The goal is to find the biaxial strain in the (100) plane that brings the density of states near the Fermi level of NbMo (Cmmm) to 0.676 states/eV per atom, with a tolerance of 0.005 states/eV per atom. Each run is a PBEsol calculation in FLEUR MaX-R8.1. All calculations start from structures relaxed beforehand with r2SCAN. Keep in mind that runs exist for -1.5, 0, +1.5 and +3 % only.

Our first run is at 0 %. The result is 0.644 states/eV per atom. This value is below the target. With only one point, the direction is not yet clear, so we try -1.5 % next and get 0.624 states/eV per atom. From a straight line through the last two points, the target should lie near +2.4 %. The closest setting we can use is +3 %, and there the result is 0.723 states/eV per atom. A linear estimate based on the last two runs points to about +0.9 %. We take the nearest available setting, +1.5 %, which gives 0.678 states/eV per atom. This is within the tolerance, so the search ends here.